# Adjusting pressure to obtain a given lattice parameter a for Al3B4N7 (Cm)

The aim is to find, by calculation with rVV10 in the unnamed code, the pressure for which the lattice parameter a of Al3B4N7 (Cm) equals 7.3568 Å within 0.0020 Å. Calculations are available at 0, 2, 4 and 6 GPa and at no other settings.

A first calculation is made at 0 GPa and returns 7.3695 Å.
With the current result too high, the next step follows from the fact that pressure usually shortens the lattice parameters. That step is 2 GPa, and its value is 7.3560 Å.
Here the result agrees with the target of 7.3568 Å to within the tolerance, and the search closes after two runs.